I searched 11 crystals of space group P6_3/mmc for a mean nearest-neighbour distance of 1.84 Å, allowing 0.03 Å. The calculations were made with PET-OMAD-S in UPET 0.3.1, one candidate after another. The table below lists the mean atomic mass of each candidate, which was known beforehand:

```
candidate  mean atomic mass (u)
Ti3In                     64.61
SrHCl                     41.36
Ti3Ga                     53.33
YTlS2                     89.35
NbN                       53.46
SrIn2As2                  93.42
LiBC                       9.92
ZrPbSe3                  107.07
Mg2Sn                     55.77
Ti3Al                     42.65
CsCl                      84.18
```

For crystals of space group P6_3/mmc, earlier results indicate that the mean nearest-neighbour distance is mostly larger where the mean atomic mass is higher. The choice of candidates followed this. The search began with SrHCl, which gave 2.60 Å. To bring the value down, the next crystal needed a lower mean atomic mass. I took LiBC, with 9.92 u, and the result was 1.84 Å. That result identifies the crystal I was looking for, and no further candidates were examined.